At which biaxial strain in the (11-20) plane does the minimum direct gap of Sr3ZrTi2O9 (P-3m1) come to 2.382 eV, to within 0.006 eV? We answer this question with PBEsol calculations in GPAW 26.7.0. Only the settings -1.5, -0.75, 0, +0.75 and +1.5 % may be used for runs. Intermediate values are not accessible.

Starting at 0 %, we obtain 2.433 eV. This value is too high. One run alone cannot show which way to go, so we next calculate at -1.5 %, with the result 2.443 eV. Since the last step went the wrong way, we reverse direction and try +1.5 %. This gives 2.318 eV. The target lies between the results at 0 % and +1.5 %. We therefore try +0.75 %, which lies between them, and obtain 2.381 eV. The result is within the tolerance, so the target of 2.382 eV is met and no further runs are needed. For reference, interpolation between the runs gives about +0.736 % as the setting for exactly 2.382 eV.

We now collect the runs described above in a single table, keeping the order in which they were made.

| strain (%) | minimum direct gap (eV) |
|---|---|
| 0 | 2.433 |
| -1.5 | 2.443 |
| 1.5 | 2.318 |
| 0.75 | 2.381 |